Searching among crystals that contain caesium for a target band gap

The task is to find, among 8 crystals that contain caesium, one whose band gap is 3.34 eV to within 0.20 eV. Each candidate is calculated in turn with PBE+U in VASP. To guide the search we use the mean atomic mass, already known for each candidate and listed below.

```
candidate            structure  mean atomic mass (u)
CsRbHf2Cu2N4             I-42m                    76
CsMgF3        cubic perovskite                    43
CsLiCrO4                 F-43m                    37
CsLiWO4                  F-43m                    55
CsMnF3        cubic perovskite                    49
CsHfCuN2                 P-4m2                    81
CsCaF3        cubic perovskite                    46
CsLiMoO4                 F-43m                    43
```

We can use what is known about crystals that contain caesium. In earlier results, those with a higher mean atomic mass mostly had a smaller band gap, and we choose the next candidate accordingly.

We begin with CsLiMoO4, which gives 4.59 eV.

To bring the result down, we pick a crystal with a higher mean atomic mass, namely CsMnF3 at 49 u. The calculation gives 3.32 eV.

This crystal is the one we were looking for, since its result lies within the tolerance of the target.